Among 15 crystals that contain vanadium, one was sought whose formation energy came to 0.3546 eV/atom, to within 0.0600 eV/atom. The candidates were calculated one by one with r2SCAN, using the unnamed plane-wave code.

Previous calculations supplied the volume per atom of all candidates, which are set out in the following table.

| candidate | structure | volume per atom (Å³) |
|---|---|---|
| HfTaVC3 | Imm2 | 10.883 |
| VWN2 | Imm2 | 9.365 |
| VSiGe | F222 | 13.493 |
| TaV | P-3m1 | 16.180 |
| V3Co | Pm-3n | 12.291 |
| Nb2V2CN3 | P3m1 | 9.881 |
| VSi | Amm2 | 12.921 |
| TaVGe | P4/nmm | 15.155 |
| V7Ni | I4/mmm | 12.816 |
| VAu3 | P4/mmm | 16.848 |
| TiVC2 | P4/mmm | 9.476 |
| ZrTiVN3 | P3m1 | 10.047 |
| TaVO5 | P2_1/m | 12.887 |
| V2Co4SiGe3 | Amm2 | 13.517 |
| TaV2MoSi4 | Pmm2 | 14.104 |

For crystals that contain vanadium, earlier work had found that the formation energy tended to be higher when the volume per atom was larger. This served as a guide in choosing candidates. The search began with ZrTiVN3, which gave -1.6190 eV/atom. As the value was below the target, TaV was calculated next, having a larger volume per atom, 16.180 Å³. It gave 0.3755 eV/atom. With this, the crystal in question had been found, and the search concluded.